# Screening crystals of space group I4/m for one particular lattice parameter a

Here are 8 crystals of space group I4/m. We want one whose lattice parameter a comes to 8.235 Å, within 0.100 Å. Candidates are calculated one after another with SCAN+rVV10 in VASP. We already know the mean atomic mass of all candidates. Here it is:

| candidate | mean atomic mass (u) |
|---|---|
| Ba4MgO5 | 65 |
| Ba4PbO5 | 84 |
| Ba4CaO5 | 67 |
| Sr2TiPtO6 | 51 |
| Ca2TiPtO6 | 42 |
| Ga2Te5 | 111 |
| Ba4CdO5 | 74 |
| Ba4SrO5 | 72 |

Among crystals of space group I4/m, a higher mean atomic mass usually goes with a larger lattice parameter a. The search uses this as a guide. We start with Sr2TiPtO6. The calculation gives 5.516 Å. The result falls short. We turn to a crystal with a higher mean atomic mass: Ba4PbO5, at 84 u. Its result is 8.611 Å. The last two results define a straight line. It reaches the target at a mean atomic mass of roughly 80 u. Ba4CdO5, at 74 u, is the nearest candidate left, and it gives 8.415 Å. A straight line through the last two results puts the target at a mean atomic mass of about 65 u. Of the candidates left, Ba4MgO5 comes nearest, at 65 u. It gives 8.287 Å. It lies within the tolerance, so this is the crystal that was sought. The search took four runs.